## Worked exercise: searching crystals of space group R3m that contain phosphorus for a given band gap

Problem: which of 10 crystals of space group R3m that contain phosphorus has a band gap of 1.33 eV, within 0.05 eV? We calculate the band gap one candidate at a time, with PBEsol in Elk 10.4.9. The crystal structures were relaxed beforehand with PBE. Each candidate's mean atomic mass is given below. These values are known before the search begins.

| candidate | mean atomic mass (u) |
|---|---|
| In2SbP | 96 |
| GaAlP2 | 40 |
| Al2AsP | 40 |
| GaInP2 | 62 |
| AlInP2 | 51 |
| GaInSbP | 84 |
| Al2SbP | 52 |
| AlSbP2 | 53 |
| In2AsP | 84 |
| InBSbP | 70 |

Earlier results give us a guide for crystals of space group R3m that contain phosphorus. In them, the mean atomic mass and the band gap mostly move in opposite directions. So a higher mean atomic mass points to a smaller band gap. We start with GaAlP2. The calculation gives 1.49 eV. Too high. Next comes Al2SbP, with a higher mean atomic mass of 52 u. It yields 0.33 eV. The last result lies below the target. We pick AlInP2, since its mean atomic mass of 51 u is lower. Its result is 1.29 eV. The tolerance is met. We have found the crystal after three runs.